### Setting the in-plane stress of GaAlP2 (Pmn2_1) by adjusting the biaxial strain in the (001) plane

The aim is to find the biaxial strain in the (001) plane giving GaAlP2 (Pmn2_1) an in-plane stress of -3.8 GPa, accurate to 0.4 GPa. Each run is a PET-OMAD-S+D3(BJ) calculation in UPET 0.3.1. We can run calculations at -3, -1.5, +1.5 and +3 % and at no other settings.

The first run, at +1.5 %, gives 1.7 GPa. So far the result is too high, and we know that more stretching needs more tensile stress. That points to -1.5 % as the next setting. It gives -1.9 GPa. The linear estimate based on the last two results is about -3.1 %, so the next run is at -3 %, the nearest available setting. It gives -4.0 GPa. This meets the target of -3.8 GPa within the tolerance, so no further runs are needed.